The task is to find, among 15 crystals of two elements, one with a minimum direct gap of 0.94 eV to within 0.10 eV. I run LDA in GPAW for one candidate after another. For the structures, I used the result of a relaxation with rVV10 done before these runs. The candidates and their known mean atomic mass are as follows.

| candidate | mean atomic mass (u) |
|---|---|
| AlCl3 (R-3) | 33.3 |
| GeS (Pnma) | 52.3 |
| BN (P-6m2) | 12.4 |
| PbBr2 (R-3m) | 122.3 |
| AlN (wurtzite) | 20.5 |
| PbBr2 (P6_3mc) | 122.3 |
| GaP (P6_3/mmc) | 50.3 |
| CoCl3 (P3_212) | 41.3 |
| AlN (zinc blende) | 20.5 |
| H21C20 (P-1) | 6.4 |
| GaN (P6_3/mmc) | 41.9 |
| MgCl2 (P4/mmm) | 31.7 |
| SiC (zinc blende) | 20.0 |
| WTe2 (R3m) | 146.3 |
| WSe2 (R3m) | 113.9 |

For crystals of two elements, earlier results link a higher mean atomic mass to a lower value of minimum direct gap in most cases. I pick candidates with this in mind.

I start with BN, which gives 4.28 eV. That is too high, so I take a crystal with a higher mean atomic mass next: WSe2, whose mean atomic mass is 113.9 u. It gives 1.48 eV. The result is above the target. Next is PbBr2 (R-3m), with a higher mean atomic mass of 122.3 u, which gives 2.25 eV. The result for PbBr2 (R-3m) moved away from the target, against the rule of thumb, so the mean atomic mass is not all that counts. I continue the search. We're above the target, so we pick WTe2, whose mean atomic mass of 146.3 u is higher. That gives 0.99 eV. The result lies within the tolerance, so this crystal is the one sought.